The question is at which biaxial strain in the (001) plane the volume per atom of CsO2 (I4/mmm) reaches 22.68 Å³, within 0.08 Å³. I answered it with PBEsol calculations in the unnamed plane-wave code. The choice is limited to -2, -1, 0, +1 and +2 %, so any answer has to be one of those.

The run at 0 % is the starting point, and it yields 22.22 Å³. The value so far is too low. Since stretching a crystal usually gives it more volume, the next setting to try is +2 %, and that gives 23.05 Å³.

From the last two results, a straight line hits the target at roughly +1.1 %. The nearest setting, +1 %, gives 22.64 Å³. That meets the target within the tolerance, and the search ends here.

Below is a summary of every calculation mentioned above, listed in the order it was done.

\begin{tabular}{lr}
\hline
strain (\%) & volume per atom (Å³) \\
\hline
0 & 22.22 \\
2 & 23.05 \\
1 & 22.64 \\
\hline
\end{tabular}